# Search over biaxial strain in the (001) plane for a target in-plane stress of Sr2Sb2S3O2 (C2/m)

For Sr2Sb2S3O2 (C2/m), the biaxial strain in the (001) plane is varied until the in-plane stress comes to 1.57 GPa within 0.30 GPa. Method: PBEsol+D3, program: SIESTA. The available settings are limited to -2.4, -1.2, +1.2 and +2.4 %.

A first run at -2.4 % gives -3.23 GPa. The value so far is too low. Since more stretching needs more tensile stress, the next setting was taken on the side this indicates: +1.2 %, which gave 1.44 GPa. The value is within the tolerance, and the search was stopped here, after two runs.